Target: a volume per atom of 16.393 Å³ for TiPtSiGe (Pmc2_1), within 0.040 Å³. Variable: biaxial strain in the (001) plane. Method: r2SCAN in VASP 6.6.1. The set of possible settings is fixed. It consists of 0, +1.5, +3 and +4.5 %.

First run: +4.5 %, giving 16.769 Å³.

Because stretching a crystal usually gives it more volume and the current value is too high, the next setting to try is +1.5 %. This yields 16.313 Å³.

The target lies between the results at +1.5 % and +4.5 %. The next run is at +3 %, between them. It gives 16.535 Å³.

No setting meets the tolerance. +1.5 % and +3 % are neighbouring settings. The target 16.393 Å³ lies between their results, but neither result is close enough. The closer one is +1.5 %, with 16.313 Å³. A straight line between the two results reaches the target at about +2.0 %.